We search 10 films with (110) faces that contain nitrogen for one with an ionisation energy of 3.555 eV (to within 0.080 eV), calculating candidates one by one with r2SCAN in VASP. All structures had been relaxed with PBEsol before these calculations. Earlier calculations provide the following band gaps for the candidates.

\begin{tabular}{lrrr}
\hline
candidate & crystal structure & film & band gap (eV) \\
\hline
Sc4AlN5(110) & I4/mmm & 8.8 Å & 0.775 \\
Li4PC2N3(110) & Amm2 & 8.0 Å & 3.360 \\
Al3P2N(110) & – & 12 Å, N at the surface & 1.006 \\
NaPN2(110) & I-42d & 10.5 Å & 3.373 \\
BN(110) & – & 8 Å, B at the surface & 3.062 \\
Al5In2N7(110) & – & 11 Å, In at the surface & 0.688 \\
Sc3Al2N5(110) & C2/m & 11.6 Å & 0.881 \\
AlB2N3(110) & – & 8 Å, Al at the surface & 0.334 \\
InAlN2(110) & I-42d & 10.0 Å & 1.375 \\
Al2GaN3(110) & – & 9 Å, Ga at the surface & 0.644 \\
\hline
\end{tabular}

Among films with (110) faces that contain nitrogen, a larger band gap has mostly gone with a higher ionisation energy in earlier results. We use this to pick candidates.

Starting with Al3P2N(110), we obtain an ionisation energy of 4.939 eV.

The result is above the target. Next is AlB2N3(110), with a smaller band gap of 0.334 eV, giving 2.817 eV.

By a linear estimate the target lies at a band gap of about 0.568 eV. Al2GaN3(110) (0.644 eV) is the nearest candidate left and gives 4.748 eV.

We stop the search after three runs. Our results indicate a band gap in the range from 0.334 eV to 0.644 eV for the wanted crystal, aiming at 3.555 eV. None of the candidates not yet tried falls within this window. AlB2N3(110)'s result, 2.817 eV, came closest.